The target is a density of 8.485 g/cm³, within 0.200 g/cm³, and the candidates are 12 crystals of two elements. Calculations with PBEsol+D3(BJ) in VASP are run for one of them at a time.

The mean atomic mass is already known for each candidate, as listed below.

<table>
<tr><th>candidate</th><th>mean atomic mass (u)</th></tr>
<tr><td>PbS (rock salt)</td><td>119.63</td></tr>
<tr><td>SnTe (CsCl type)</td><td>123.16</td></tr>
<tr><td>LiF (rock salt)</td><td>12.97</td></tr>
<tr><td>WC (WC type)</td><td>97.93</td></tr>
<tr><td>CoO (R-3m)</td><td>37.47</td></tr>
<tr><td>ZnSe (zinc blende)</td><td>72.18</td></tr>
<tr><td>TiC (WC type)</td><td>29.94</td></tr>
<tr><td>Li2S (antifluorite)</td><td>15.31</td></tr>
<tr><td>MoS2 (R3m)</td><td>53.36</td></tr>
<tr><td>Mg3Te (I4/mmm)</td><td>50.13</td></tr>
<tr><td>NbAs (I4_1md)</td><td>83.91</td></tr>
<tr><td>KBr (rock salt)</td><td>59.50</td></tr>
</table>

Earlier results for crystals of two elements show that those with a higher mean atomic mass mostly have a higher density, and this guides the choice.

1. The first candidate is TiC, and its density comes out as 4.860 g/cm³.
2. Too low. The next candidate, ZnSe, has a higher mean atomic mass of 72.18 u and gives 5.515 g/cm³.
3. That is too low, so we turn to a crystal with a higher mean atomic mass: NbAs, whose mean atomic mass is 83.91 u. It gives 8.394 g/cm³.

The search is complete after three runs, since this crystal meets the requirement.